**Locating a wanted density among crystals that contain phosphorus**

Among 13 crystals that contain phosphorus, one with a density of 4.83 g/cm³ within 0.50 g/cm³ is the goal. We compute the density candidate by candidate with PBEsol in CP2K 2026.2. The table below lists the mean atomic mass of each candidate, which is already known.

| candidate | mean atomic mass (u) |
|---|---|
| TaNbP2 (Pmm2) | 84.0 |
| CaAgP (P-62m) | 59.6 |
| B4PN3 (P-43m) | 14.5 |
| Al2BiP (R3m) | 73.5 |
| CaRh2P2 (I4/mmm) | 61.6 |
| TaVP2O10 (Amm2) | 32.4 |
| BaRh2P2 (I4/mmm) | 81.0 |
| In2Ni3PBr (R3m) | 73.8 |
| Ca6SbPCl6 (P4/mmm) | 43.3 |
| Ir2P (antifluorite) | 138.5 |
| SrBPF10 (P-62m) | 24.6 |
| Au3PTe4 (I-42m) | 141.5 |
| CoW4P (P4/mcc) | 137.5 |

Among crystals that contain phosphorus, a higher mean atomic mass mostly goes with a higher density, as earlier results show. The search uses this to pick candidates.

1. For the first candidate, Ca6SbPCl6, the calculation gives 2.60 g/cm³.
2. Too low, so we pick a crystal with a higher mean atomic mass. The choice is CaRh2P2, at 61.6 u, which gives 6.61 g/cm³.
3. A linear estimate calls for a mean atomic mass of about 53.5 u. The nearest candidate still untried is CaAgP, at 59.6 u, and its result is 5.10 g/cm³.

The search therefore ends with this crystal, after three runs.